# Crystals that contain magnesium: screening by formation energy

Which of 13 crystals that contain magnesium has a formation energy of -1.944 eV/atom, within 0.080 eV/atom? The formation energy is calculated with r2SCAN in VASP, one candidate at a time. The table lists the volume per atom of every candidate, taken from earlier calculations.

| candidate | volume per atom (Å³) |
|---|---|
| MgTiSe3 (Cm) | 23.02 |
| Mg2CdO3 (I4/mmm) | 10.88 |
| Mg3Zn2CdTe6 (Cm) | 32.21 |
| MgAlInTe2S2 (C2) | 29.17 |
| MgIn2SnO6 (P-6m2) | 12.65 |
| MgCdHgTe3 (C222) | 34.82 |
| Mg5CdO6 (Cm) | 12.50 |
| Mg4ZrSnO8 (F-43m) | 11.34 |
| Mg4Te2SeS (C2/m) | 22.51 |
| Ba2MgWSe6 (Fm-3m) | 26.74 |
| Mg2SeS (Pmmn) | 18.94 |
| Mg2Bi (P6/mmm) | 25.80 |
| MgZn2SeS2 (I-4m2) | 21.60 |

In earlier results for crystals that contain magnesium, those whose volume per atom is larger mostly have a higher formation energy. The selection follows this rule, restricted to crystals that contain magnesium.

Mg2CdO3 comes first and gives -2.315 eV/atom. Too low: the search moves to a larger volume per atom, choosing Mg5CdO6 (12.50 Å³). The result is -2.614 eV/atom. The result for Mg5CdO6 moved away from the target, against the rule of thumb, so the volume per atom is not all that counts. The search continues. The next candidate, MgZn2SeS2, has a larger volume per atom of 21.60 Å³ and gives -1.149 eV/atom. Drawing a straight line through the last two results gives a volume per atom near 16.66 Å³. Mg2SeS, with 18.94 Å³, is the closest left and gives -1.561 eV/atom. Above target, so a smaller volume per atom is needed. MgIn2SnO6, at 12.65 Å³, gives -1.919 eV/atom. This matches the target of -1.944 eV/atom within the tolerance, so the crystal is the one looked for.